At what share of W replaced by Ta does the bulk modulus of WSiGe (Cm) reach 213.3 GPa, to within 3.0 GPa? In this example we answer that question with MACE-MPA-0 calculations in MACE. Only the following settings are available for the runs: 0, 25, 50 and 75 %.

A first run at 50 % returns 189.6 GPa. Since the result is too low and one point tells us nothing about the direction, we add a run at 75 %. This gives 175.4 GPa. Fitting a straight line to the last two runs puts the target at about 8 %. Running at the nearest available setting, 0 %, we obtain 228.4 GPa. The last two runs define a straight line, which crosses the target near 21 %. The closest setting on offer is 25 %. It gives 212.4 GPa. This lies within the tolerance, so the search is finished after four runs.